We have 11 crystals of space group P3m1 to choose from. We want one with a minimum direct gap of 2.960 eV, give or take 0.090 eV. Each candidate is calculated in turn with PBEsol in SIESTA 5.4.2. The structures used here come from an earlier relaxation with LDA. We do not need to calculate the mean atomic mass. It is known for all candidates:

```
candidate,mean atomic mass (u)
Al5BPN5,20.56
HfSi7C8,29.45
InBN2,38.41
HfC,95.25
AlGa2N3,34.74
GaInN2,53.14
ScInN2,46.95
SnC,65.36
HfTiGeO6,43.89
SiC,20.05
ZrHfTiO6,45.95
```

We can lean on earlier results for crystals of space group P3m1. In those, crystals with a higher mean atomic mass mostly had a smaller minimum direct gap. The choice follows this trend. The first candidate is HfSi7C8. Its minimum direct gap comes out as 1.224 eV. This is too low, so we go to a crystal with a lower mean atomic mass. That is SiC, with 20.05 u. Its result is 3.008 eV. It meets the target within the tolerance. We have found our crystal.